Which of these 13 crystals that contain oxygen comes to a density of 7.725 g/cm³ within 0.200 g/cm³? Candidates are taken one at a time, with PBEsol calculations in GPAW. For guidance, the known mean atomic mass of each candidate:

```
candidate                  mean atomic mass (u)
CdAgAsO4 (Cmcm)                              51
KNb2BiO6 (I-42m)                             53
YScSi2O7 (C2)                                27
NaCoO2 (R-3m)                                28
ScTaO4 (C2/c)                                48
PbBiO3 (cubic perovskite)                    93
Ba3SrNi4O8 (Imm2)                            54
Ni3Pb2O2 (R-3m)                              89
Sr2HfSnO6 (P4/mbm)                           57
BaSrZrHfO6 (F-43m)                           59
KLaSn2O6 (I-42m)                             51
ZnGeO3 (R3c)                                 37
ScAgO2 (P6_3/mmc)                            46
```

For crystals that contain oxygen, earlier data show a higher density mostly accompanying a higher mean atomic mass. That trend informs which candidate comes next.

1. We begin with Ba3SrNi4O8. Its density is calculated as 5.957 g/cm³.
2. That is too low, so a crystal with a higher mean atomic mass is next: Ni3Pb2O2, whose mean atomic mass is 89 u. It gives 9.493 g/cm³.
3. Too high. Moving to a lower mean atomic mass, we try BaSrZrHfO6 (59 u), which gives 6.873 g/cm³.

Search ended with nothing in range. To reach 7.725 g/cm³, the crystal would need a mean atomic mass somewhere between 59 u and 89 u, judging by the results so far and the rule we have followed. No untried candidate falls there. Best result: 6.873 g/cm³, for BaSrZrHfO6.